Goal: a bulk modulus of 32 GPa, within 4 GPa, among 10 crystals that contain yttrium. The bulk modulus comes from PET-OMat-S calculations in UPET 0.3.1, one candidate at a time. The following table shows the formation energy of the candidates, as obtained in earlier calculations.

| candidate | structure | formation energy (eV/atom) |
|---|---|---|
| Y6AlGaC2 | P4/mmm | -0.49 |
| PrY | R-3m | 0.00 |
| Y2ScAl2InN6 | C2/m | -1.12 |
| Y2Pd2SiTe | R3m | -0.97 |
| Y2Ru2SiGe | Pmn2_1 | -0.77 |
| Y2ScGaN4 | R-3m | -1.33 |
| Y4Sc3GaN8 | P2/m | -1.56 |
| YScGaN3 | Cmmm | -1.13 |
| YAl4 | Imma | -0.35 |
| LaYRh2As2 | Pmm2 | -1.09 |

For crystals that contain yttrium, earlier results suggest that a higher formation energy mostly goes with a lower bulk modulus, and the choice of candidates follows this. The first candidate is Y6AlGaC2, and its bulk modulus comes out as 77 GPa. The result is above the target. I turn to a crystal with a higher formation energy, PrY (0.00 eV/atom), which gives 34 GPa. That matches the target of 32 GPa, and the search stops after two runs.